This entry searches 11 crystals of three elements for one with a band gap of 2.52 eV, within 0.20 eV. Candidates are calculated one by one with HSE06@PBE in GPAW 26.7.0. Before these calculations, all structures had been relaxed with PBEsol. Candidates and their known mean atomic mass:

```
candidate,mean atomic mass (u)
Na3InF6 (Fm-3m),30
Cd2HgTe3 (I-4m2),135
GaIn3O6 (Pm),51
Mg3ZnO4 (Cmmm),25
SrCaO4 (C2/m),32
Y3SiF5 (P-62m),43
MgZn5Se6 (Pmm2),69
K3MoCl6 (Fm-3m),43
Al3Ga5N8 (I-4m2),34
MgSiO3 (R3c),20
Rb3Au3Sb2 (R-3m),136
```

For crystals of three elements, earlier results indicate that the band gap is mostly smaller where the mean atomic mass is higher. The search uses this to decide which candidate to try. First candidate: Mg3ZnO4, with 5.29 eV. The result is above the target. MgZn5Se6 has a higher mean atomic mass (69 u) and is tried next. It gives 2.51 eV. This is the crystal searched for. The search ends.